# Using the biaxial strain in the (001) plane to bring the volume per atom of HfGeO4 (Cmmm) to a chosen value

We wanted to find the biaxial strain in the (001) plane at which HfGeO4 (Cmmm) had a volume per atom of 11.009 Å³, give or take 0.040 Å³. For that we ran SevenNet-l3i5 in SevenNet. Only the settings -3, -1.5, 0, +1.5 and +3 % are admissible for the calculations.

To begin with we ran at 0 %, and the result was 11.227 Å³. Since stretching a crystal usually gives it more volume, and our value was too high, we went to −3 % next. It came out at 10.802 Å³. A straight line through the last two runs reached the target at about −1.5 %. The nearest setting available was −1.5 %, and it gave 11.009 Å³. This was close enough to 11.009 Å³, so no further runs were needed.